This entry tracks a search over biaxial strain in the (0001) plane for Ga3SbAsP (P3m1). The target is a strain normal to the plane of 0.3 % within 0.1 %, and each run uses PET-OMat-S in UPET. We can run at -1.5, -0.75, +0.75 and +1.5 %, with nothing in between.

At +1.5 %, the first calculation returns −0.7 %. With the value too low and the fact that a crystal that is stretched in a plane usually gets thinner across it, −0.75 % is the next setting to run. It yields 0.3 %. This meets the tolerance. Search finished.